Finding the biaxial strain in the (001) plane that gives NiPtGe2 (Pmc2_1) a chosen mean nearest-neighbour distance

At which biaxial strain in the (001) plane does the mean nearest-neighbour distance of NiPtGe2 (Pmc2_1) reach 2.4199 Å, within 0.0009 Å? Calculations with PBE in VASP answer this. Only the settings -2.4, -1.2, 0, +1.2 and +2.4 % are available for runs.

The result of the first run, at 0 %, is 2.4259 Å. It is known that stretching a crystal usually moves its atoms apart. As the value obtained so far is too high, the search moves to -2.4 %, and the result there is 2.4196 Å. The result lies within the tolerance, and the search stops here.